Which biaxial strain in the (0001) plane gives Re (hcp) a Drude plasma energy of 8.02 eV? The tolerance is 0.06 eV. Runs with PBEsol in the unnamed code settle this. Each run must use one of the settings -2.4, -1.2, 0, +1.2 and +2.4 %.

A first calculation at -2.4 % yields 8.37 eV. The opening run used the extreme setting at one end. Its value lay above the target. The remaining candidates all lie on one side of it. Of these, 0 % comes next. It yields 7.72 eV. A straight line through the two latest points reaches the target at roughly -1.1 %. The setting -1.2 % comes closest. The run there gives 8.00 eV. This is close enough to the target. No further runs are needed.